## Dependence of the minimum direct gap of Al2O3 (R-3c) on biaxial strain in the (0001) plane

Calculations with PBEsol in CP2K are used to find the biaxial strain in the (0001) plane at which Al2O3 (R-3c) has a minimum direct gap of 5.5 eV, within 0.1 eV. Before these calculations, the structures were relaxed with PBE. Only the settings -1.5, -0.75, 0, +0.75 and +1.5 % are available for runs.

The search is started at 0 %, where 5.7 eV is obtained. This is too high, and one run does not show which way to go, so a second run is made at -0.75 %. It gives 5.8 eV.

A straight line through the last two runs reaches the target at about +1.50 %. The nearest available setting, +1.5 %, gives 5.3 eV. A straight-line estimate through the last two points gives about +0.60 %. The nearest available setting is +0.75 %, and it yields 5.5 eV. The tolerance is met, and the search is concluded after four runs.